Setting the band gap of YAl5N6 (P-3m1) through control of pressure

At which pressure the band gap of YAl5N6 (P-3m1) reaches 0.38 eV, within 0.01 eV, is determined below by a series of SCAN calculations in GPAW. The calculations used structures previously relaxed with r2SCAN. The available runs are restricted to the settings 0, 4, 8 and 12 GPa.

Starting at 0 GPa, the calculation returns 0.55 eV. Because the initial run was made at the extreme setting and its value was too high, the search could continue in one direction only. At 4 GPa the value is 0.50 eV. The last two results, joined by a straight line, reach the target at roughly 13.6 GPa. At 12 GPa, the nearest available setting, the result is 0.38 eV. The value is within the tolerance of the target, so the search stops here, after three runs in total.